# Screening crystals of space group P3m1 for minimum optical phonon frequency

Problem: find one of 14 crystals of space group P3m1 with a minimum optical phonon frequency of 32 cm⁻¹, allowing 4 cm⁻¹. Calculations use PET-OMat-S in UPET, one candidate at a time.

The bulk modulus of each candidate is known from earlier calculations and is listed below.

| candidate | bulk modulus (GPa) |
|---|---|
| Hf2VCN2 | 240 |
| Zn2CdHgO4 | 98 |
| AlBAsN | 137 |
| MnZn5O6 | 123 |
| V3WSi2C2 | 208 |
| Ta3VC2 | 230 |
| Al3AsP2 | 77 |
| Si7PbC8 | 182 |
| Ni2Ru2SiGe | 215 |
| CdCu2HgS4 | 62 |
| MgCd2Te2Se | 37 |
| MnCdTe2 | 36 |
| CaZnCd2O4 | 91 |
| GaB2PN2 | 181 |

The choice is guided by a trend seen in earlier results for crystals of space group P3m1: a higher bulk modulus mostly comes with a higher minimum optical phonon frequency.

Start with Ni2Ru2SiGe. The result is 137 cm⁻¹. The result exceeds the target. We therefore choose MnCdTe2, whose bulk modulus is lower (36 GPa), and obtain 32 cm⁻¹. The result meets the target of 32 cm⁻¹, so this is the crystal that was looked for.